The question here is what pressure brings the mean nearest-neighbour distance of AlGa5As4P2 (R3) to 2.3796 Å, within 0.0030 Å. Runs with PBE in GPAW are used to find it. The data set contains runs for 0, 2, 4 and 6 GPa, and for no other settings.

A first run is made at 2 GPa. It gives 2.4179 Å. So far the value is too high. It is known that pressure usually brings the atoms closer together. This points to 4 GPa as the next setting, and the run there gives 2.3982 Å. Drawing a straight line through the last two results puts the target near 5.9 GPa. The closest setting that can be used is 6 GPa, and it gives 2.3806 Å. Since this falls within the tolerance, the search is complete.